The question here is at which thickness of a film with (11-20) faces the mean nearest-neighbour distance of ZnInAsSe (R3m) reaches 2.4658 Å, within 0.0010 Å, and we answer it with PET-MAD-S 1.6+D3(BJ) calculations in UPET. The calculations can only be carried out at 4.2, 8.3, 12.5 and 16.7 Å, so the answer has to come from among these settings.

The first run, at 16.7 Å, gives 2.4707 Å.

Since the extreme setting we began with gave a value that was too high, the search could only proceed in one direction. Running 8.3 Å next gave 2.4655 Å. That is close enough to the target of 2.4658 Å, and no further runs are needed.